Using the unnamed code with r2SCAN+D4+SOC, we looked for the pressure at which H9C14I (Pnma) attains a density of 2.17 g/cm³, accepting results within 0.02 g/cm³. Runs are available at 0, 1.5, 3 and 6 GPa and at no other settings.

At 1.5 GPa, the starting point, the result is 2.06 g/cm³. The value so far is too low. Since pressure raises the density, the next run moved to 6 GPa, which gave 2.34 g/cm³. A straight line through the last two runs reaches the target at about 3.3 GPa. The nearest available setting is 3 GPa, which gives 2.18 g/cm³. This is within the tolerance of the target value, so the search ends here after three runs.

The table below lists all of the runs described above, in the order in which they were carried out.

```
pressure (GPa)  density (g/cm³)
1.5                        2.06
6                          2.34
3                          2.18
```